Using MACE-MPA-0 in MACE, we go through 9 crystals of two elements one at a time, looking for an elastic constant C12 of 132.52 GPa within 6.00 GPa.

For reference, these are the volumes per atom of the candidates from earlier calculations.

\begin{tabular}{lrr}
\hline
candidate & structure & volume per atom (Å³) \\
\hline
Ag3Ru & Cu3Au type & 17.080 \\
ZnS & wurtzite & 20.273 \\
Mo3Ge & Pm-3n & 15.324 \\
Al5In2 & R-3m & 19.594 \\
V13Cu3 & P4/mmm & 13.004 \\
Mg7V & Fm-3m & 21.678 \\
CuS & P4\_2/mmc & 18.026 \\
Rh2As & antifluorite & 15.537 \\
V2N & rutile & 10.807 \\
\hline
\end{tabular}

We can use a trend from earlier results. For crystals of two elements, the elastic constant C12 is mostly lower where the volume per atom is larger. Starting with Ag3Ru, we get 99.25 GPa. That is too low, so next we take a crystal with a smaller volume per atom: Rh2As, whose volume per atom is 15.537 Å³. It gives 129.52 GPa. This crystal meets the target, and we stop after two runs.